Goal: find the thickness of a film with (0001) faces at which Ti (hcp) has a density of states near the Fermi level of 1.381 states/eV per atom (±0.040 states/eV per atom). All runs used r2SCAN in VASP 6.6.1. Geometries come from an earlier relaxation with PBE. Runs are only available at 4.6, 9.3, 13.9 and 18.6 Å.

Starting at 9.3 Å: 1.601 states/eV per atom. Too high. With one point the direction is unclear, so a second run at 18.6 Å gives 1.252 states/eV per atom. 9.3 Å and 18.6 Å bracket the target, so 13.9 Å is next. It gives 1.362 states/eV per atom. That is close enough, so the search stops after three runs.

The table lists every run from above in the order it was made.

```json
[
  {"thickness (Å)": 9.3, "DOS within 0.2 eV of the Fermi level (states/eV per atom)": 1.601},
  {"thickness (Å)": 18.6, "DOS within 0.2 eV of the Fermi level (states/eV per atom)": 1.252},
  {"thickness (Å)": 13.9, "DOS within 0.2 eV of the Fermi level (states/eV per atom)": 1.362}
]
```